**Finding a suitable minimum direct gap among crystals that contain sulfur**

Here the question is which of 12 crystals that contain sulfur reaches a minimum direct gap of 2.28 eV, within 0.10 eV. The candidates are calculated with MS2 in VASP, one at a time. These calculations start from structures that had been relaxed with r2SCAN, not with the method used for the values themselves. The table below gives the known mean atomic mass of each candidate.

| candidate | structure | mean atomic mass (u) |
|---|---|---|
| Li4SiGeS6 | P1 | 26.74 |
| K2Bi4S7 | C2/c | 87.58 |
| BeAg2GeS4 | I-42m | 53.20 |
| Mg2ZnSe2S | Cmc2_1 | 50.67 |
| MgSO4 | Cmcm | 20.06 |
| Mg2GeSnS6 | R3 | 43.23 |
| K2P4S7 | C2/c | 32.81 |
| Ag4SiGeS6 | P1 | 60.38 |
| LiHS | Pmc2_1 | 13.34 |
| Ag3BiS3 | R3c | 89.82 |
| Zn6Te4SeS | C222 | 84.48 |
| TaCu3Se2S2 | Cmm2 | 74.21 |

Since earlier results for crystals that contain sulfur show that a higher mean atomic mass mostly goes with a smaller minimum direct gap, we can use the mean atomic mass to guide the choice.

The first candidate is K2Bi4S7, with a minimum direct gap of 1.74 eV. That is too low, so the next candidate should have a lower mean atomic mass: TaCu3Se2S2, at 74.21 u. It gives 2.25 eV. Since the result lies within the tolerance of the target, this is the crystal we were searching for.